LDA calculations in GPAW are used to find the share of Ba replaced by Na at which CsBa2 (P6_3/mmc) has a density of states near the Fermi level of 1.37 states/eV per atom, to within 0.04 states/eV per atom. Runs are limited to 0, 37.5, 62.5, 87.5 and 100 %.

Run 1 at 100 % yields 0.62 states/eV per atom.

The first run used a setting at one end of the available range, and its value came out too low. Only settings on one side remain, so the next run uses 62.5 %. It gives 1.04 states/eV per atom.

A straight line through the last two runs reaches the target at about 33 %. Nearest available setting: 37.5 %, giving 1.26 states/eV per atom.

Not far enough yet. 0 %, further on, yields 1.47 states/eV per atom.

No setting meets the tolerance. The target of 1.37 states/eV per atom lies between the results for 0 % and 37.5 %, two neighbouring settings, but neither is close enough. The closer one is 0 %, at 1.47 states/eV per atom. A straight line between the two results reaches 1.37 states/eV per atom at about 18 %.